The search covers 10 crystals of space group Fm-3m, with the goal of a volume per atom of 13.2 Å³ to within 0.2 Å³. Candidates are calculated one by one with PBE as implemented in VASP.

Each candidate's mean atomic mass is known beforehand and appears in the following table.

```
candidate,mean atomic mass (u)
CdCo22B6,50.82
Ba2YBiO6,66.85
ZrZn3,71.84
HfMn2Ni20P6,56.83
FeCu3,61.62
Hf6Al16Co7,66.04
Ba2HfTiO6,59.70
Ba2TiMoO6,51.45
CaLaTi2O6,37.07
Ti6Co16Si7,49.20
```

For crystals of space group Fm-3m, earlier results show a general trend: where the mean atomic mass is higher, the volume per atom is mostly larger. This trend guides the choice.

The first calculation is made for Ba2YBiO6 and yields 16.3 Å³.

Since the result is above the target, a crystal with a lower mean atomic mass is chosen next. This is Ba2TiMoO6, whose mean atomic mass is 51.45 u, and its result is 13.3 Å³.

This is close enough to the target of 13.2 Å³, and the search among the crystals ends here.